## Search over biaxial strain in the (0001) plane for the minimum direct gap of SnS2 (CdI2 type)

Looking for the biaxial strain in the (0001) plane that gives SnS2 (CdI2 type) a minimum direct gap of 1.35 eV (within 0.05 eV). Using PBE+D3(BJ) in VASP. We can compute at 0, +1, +2 and +3 % and at no other settings.

Started at +3 %. Result: 0.95 eV. The first run used the setting at one end of the range. Its value was too low. Only settings on one side are left, so +2 % is next. It gives 1.21 eV. A line through the last two points hits the target near +1.5 %. Closest option is +1 %. Got 1.47 eV. There is no setting that works. +1 % gives a result on one side of 1.35 eV, +2 % on the other. Both are outside the tolerance. We keep +1 %, with 1.47 eV, as the closest. Between the two, a straight line reaches the target at about +1.5 %.